Calculations with PET-MAD-S 1.6+D3(BJ) in UPET 0.3.1 are used to find out at which share of Ta replaced by Sb the lattice parameter c of Ta2O5 (Pmmn) equals 3.8366 Å, within 0.0010 Å. Only the following settings are available for runs: 0, 6.25, 12.5 and 25 %.

Starting at 6.25 %, we find 3.8499 Å.

The value is above the target. With only one run we do not yet know the direction, so we try 25 % and obtain 3.8370 Å.

We have reached the target of 3.8366 Å within the tolerance, which ends the search.